### Mean nearest-neighbour distance of Nb2ReWS8 (Pmm2) as a function of biaxial strain in the (001) plane

Which biaxial strain in the (001) plane brings the mean nearest-neighbour distance of Nb2ReWS8 (Pmm2) to 2.399 Å? We accept results within 0.001 Å. Each run is done with VASP at the r2SCAN+D3(BJ) level. The list of possible settings is fixed: -3, -2, -1 and 0 %. Runs at other settings are not possible.

We start at 0 %. The result is 2.408 Å.

The search stands at a value that is too high. It is known that stretching a crystal usually moves its atoms apart. Following that, the next setting is -2 %. It gives 2.403 Å.

From a linear estimate, the target lies at about -3.6 %. We pick -3 %, the nearest available setting, and get 2.399 Å.

This matches 2.399 Å within the tolerance. No further runs are needed.